Calculations (PBEsol, VASP) are used to find at which share of Sb replaced by As the shear modulus of NbFeSb (half-Heusler) equals 103.44 GPa, to within 0.80 GPa. Calculations can be carried out at 0, 25, 50, 75 and 100 % and at no other settings.

At 0 %, 87.24 GPa is obtained. With the first value too low and the first setting already at the edge of the range, all remaining candidates lie on one side. The run at 50 % followed, giving 93.83 GPa. Since the last step fell short, the setting is moved on to 100 %, which gives 103.45 GPa. This falls within the tolerance, so no further settings were tried. For exactly 103.44 GPa, interpolation between runs gives about 99.9 %.